At what strain along [010] under uniaxial stress does the mean nearest-neighbour distance of VPt (Pmma) come to 2.6380 Å, within 0.0010 Å? The runs below, done with r2SCAN in the unnamed code, answer this. Keep in mind that we can run it at -1.6, -0.8, 0, +0.8 and +1.6 %, and at no other setting.

At 0 %, the first calculation gave 2.6637 Å. Up to now the value is too high. It is known that stretching a crystal usually moves its atoms apart. Following that, the search moves on to -1.6 %, where the result is 2.6381 Å. That meets the target within the tolerance, so there was no need to go further. In all, the search used two runs.